Screening crystals of space group Cmmm for a given maximum zone-centre phonon frequency without LO shift

Which of 15 crystals of space group Cmmm has a maximum zone-centre phonon frequency without LO shift of 788.1 cm⁻¹, within 20.0 cm⁻¹? We calculate the maximum zone-centre phonon frequency without LO shift one candidate at a time with PBEsol in VASP. For each candidate, the volume per atom is known from earlier calculations and is shown below.

```
candidate  volume per atom (Å³)
TlBiBr4                  38.806
LaTaO4                   14.595
In3CoNi2                 16.725
Al2CoNi                  11.507
Mn2InB2                  10.187
CaCoF4                   13.450
TiSiO4                    9.115
CaBrCl                   30.156
Al4RuMo                  14.406
TaCrO4                   10.719
Co2WMo                   12.605
NbGaF8                   13.071
NbTlO4                   13.164
NbWMo2                   15.898
Zr3NbN4                  11.452
```

Among crystals of space group Cmmm, a larger volume per atom has mostly gone with a lower maximum zone-centre phonon frequency without LO shift in earlier results, and the search uses this as a guide.

The calculation for Al4RuMo, the first candidate, yields a maximum zone-centre phonon frequency without LO shift of 368.3 cm⁻¹. The result falls short of the target. We move to a smaller volume per atom and take TiSiO4 (9.115 Å³), which yields 848.7 cm⁻¹. A linear estimate from the last two results gives a volume per atom of about 9.782 Å³. The closest remaining candidate is Mn2InB2, at 10.187 Å³, which yields 931.3 cm⁻¹. With Mn2InB2, the result moved away from the target despite its volume per atom. The volume per atom is therefore not all that counts, and we continue. To bring the value down, the next candidate has a larger volume per atom. This is CaCoF4 at 13.450 Å³, giving 478.7 cm⁻¹. The straight line through the last two results reaches the target at a volume per atom of about 11.219 Å³. Next is Zr3NbN4, whose volume per atom of 11.452 Å³ is nearest, and the result is 541.6 cm⁻¹. This is too low, so the next candidate has a smaller volume per atom: TaCrO4, with 10.719 Å³. It gives 770.7 cm⁻¹. This is within the tolerance, so this crystal is the one sought.